### Searching crystals of two elements for the desired density

Which of 11 crystals of two elements has a density of 9.165 g/cm³, within 0.200 g/cm³? The candidates were calculated one at a time with revTPSS in VASP to answer this. The candidates are listed below together with their mean atomic mass, known in advance.

```json
[
  {"candidate": "InAg3 (Cu3Au type)", "mean atomic mass (u)": 109.6},
  {"candidate": "InCu7 (Fm-3m)", "mean atomic mass (u)": 70.0},
  {"candidate": "TiCo (CsCl type)", "mean atomic mass (u)": 53.4},
  {"candidate": "Ti3Al (Cu3Au type)", "mean atomic mass (u)": 42.6},
  {"candidate": "Ni3Si (Cu3Au type)", "mean atomic mass (u)": 51.0},
  {"candidate": "GaN (wurtzite)", "mean atomic mass (u)": 41.9},
  {"candidate": "SrS (rock salt)", "mean atomic mass (u)": 59.8},
  {"candidate": "Hf2Au (I4/mmm)", "mean atomic mass (u)": 184.7},
  {"candidate": "FeB (I4_1/amd)", "mean atomic mass (u)": 33.3},
  {"candidate": "CdBi2 (P6/mmm)", "mean atomic mass (u)": 176.8},
  {"candidate": "TiO2 (P4_2/mnm)", "mean atomic mass (u)": 26.6}
]
```

Since earlier results for crystals of two elements mostly pair a higher mean atomic mass with a higher density, candidates were chosen with this in mind.

The first candidate is Hf2Au, whose density comes out as 15.476 g/cm³. Since the result lies above the target, the next candidate has a lower mean atomic mass. It is InCu7, at 70.0 u, and it gives 9.277 g/cm³. This is the crystal that was sought, and the search ends here.